Calculations with MACE-MPA-0, run in MACE, are used to locate the strain along [001] under uniaxial stress at which the volume per atom of SiGeO4 (C2) comes to 15.93 Å³, with a tolerance of 0.04 Å³. Calculations are available at -4.5, -3, -1.5 and 0 % and at no other settings.

At -4.5 %, the starting point, the result is 15.85 Å³.
With the current result too low, the next step follows from the fact that stretching a crystal usually gives it more volume. That step is -1.5 %, and its value is 16.31 Å³.
With the target between the values at -4.5 % and -1.5 %, the next setting is -3 %, lying between these two. The result is 16.07 Å³.
No available setting meets the target of 15.93 Å³ within the tolerance. It lies between the results for -4.5 % and -3 %, which are neighbours, and the nearer one is -4.5 %, giving 15.85 Å³. Joining the two results by a straight line gives about -4.0 %.

The complete sequence of runs, as carried out, is summarised in the following table.

\begin{tabular}{lr}
\hline
strain (\%) & volume per atom (Å³) \\
\hline
-4.5 & 15.85 \\
-1.5 & 16.31 \\
-3 & 16.07 \\
\hline
\end{tabular}